# Data for crystals that contain phosphorus: locating a given band gap

Which of 12 crystals that contain phosphorus has a band gap of 0.51 eV, within 0.06 eV? To answer this, the band gap is calculated for one candidate at a time with PBEsol+D3 in SIESTA.

Values of the mean nearest-neighbour distance for all candidates, obtained in earlier calculations, are collected in the table below.

| candidate | structure | mean nearest-neighbour distance (Å) |
|---|---|---|
| AlGa3P4 | P-4m2 | 2.36 |
| Ga2InP3 | P6_3mc | 2.39 |
| GaIn3Sb3P | Pmm2 | 2.67 |
| MgBe2P2 | P-3m1 | 2.27 |
| KAg2PS4 | I-42m | 2.32 |
| Al2AsP | P-4m2 | 2.40 |
| Ga3AsP2 | Imm2 | 2.37 |
| Sr2Au2AsP | P-6m2 | 2.77 |
| Ga3SbP2 | I-4m2 | 2.43 |
| In6SbAs3P2 | Cm | 2.60 |
| In3AsP2 | Imm2 | 2.56 |
| GaInSbP | Ima2 | 2.52 |

Earlier results for crystals that contain phosphorus show that those with a larger mean nearest-neighbour distance mostly have a smaller band gap. This trend, which holds for crystals that contain phosphorus, guides the choice of candidates.

First, GaIn3Sb3P is calculated, giving a band gap of 0.00 eV. Too low, so the search moves to a smaller mean nearest-neighbour distance. GaInSbP, at 2.52 Å, yields 0.00 eV. Since the result falls short of the target, Ga2InP3 is chosen next for its smaller mean nearest-neighbour distance of 2.39 Å. Its value is 0.91 eV. On a straight line through the two latest results, the target corresponds to a mean nearest-neighbour distance of about 2.45 Å. Among the remaining candidates Ga3SbP2 is nearest, with 2.43 Å. Its value is 0.52 eV. This crystal matches the target within the tolerance and is the one sought.